Which share of S replaced by Te brings the density of In2S3 (Imm2) to 5.838 g/cm³, within 0.080 g/cm³? PBEsol calculations in the unnamed code give the answer. Runs are possible only at 0, 33.3, 50, 83.3 and 100 %.

The search starts at 83.3 %, which gives 5.530 g/cm³.
Too low. One run gives no direction, so the second is at 33.3 %, giving 4.871 g/cm³.
The last step moved away from the target, so the search turns to 100 %, on the other side. It gives 5.803 g/cm³.
This is within tolerance of the target, so the search ends.

Below are all runs from this page, in the order they were made.

```
share replaced (%)	density (g/cm³)
83.3	5.530
33.3	4.871
100	5.803
```